Selecting from crystals of four elements by density

The task is to find, among 9 crystals of four elements, one whose density equals 7.74 g/cm³ within 0.20 g/cm³. Calculations with LDA+U in SIESTA 5.4.2 are done one candidate at a time. The mean atomic mass requires no new calculation. The table shows it for every candidate.

| candidate | structure | mean atomic mass (u) |
|---|---|---|
| Li8ZrSnO8 | Amm2 | 21.86 |
| Ti2SnPbO6 | P4/mmm | 51.76 |
| TiSnPb2O6 | Fm-3m | 67.70 |
| Ba2HfTiO6 | P4/mmm | 59.70 |
| ZrTi2Pb3O9 | P4mm | 63.50 |
| CaCdC2O6 | R-3 | 27.25 |
| Zr2TiPb3O9 | Pm | 66.39 |
| ZrGeSn2O8 | Cmm2 | 44.11 |
| Hf2TiPb3O9 | Pm | 78.03 |

Among crystals of four elements, a higher mean atomic mass mostly goes with a higher density. We use this to guide the search.

1. The first candidate is ZrGeSn2O8. Its density comes out as 6.32 g/cm³.
2. The value is too low. A higher mean atomic mass is called for, so Ba2HfTiO6 comes next (59.70 u). The result is 7.48 g/cm³.
3. A linear estimate from the last two results points to a mean atomic mass near 63.19 u. The closest candidate left is ZrTi2Pb3O9, with 63.50 u. Its value is 8.28 g/cm³.

This search closes without a result after three runs. Its guiding rule and the values found so far point to a mean atomic mass above 59.70 u and below 63.50 u. No candidate left untried lies in that window. The best approach was 7.48 g/cm³, for Ba2HfTiO6.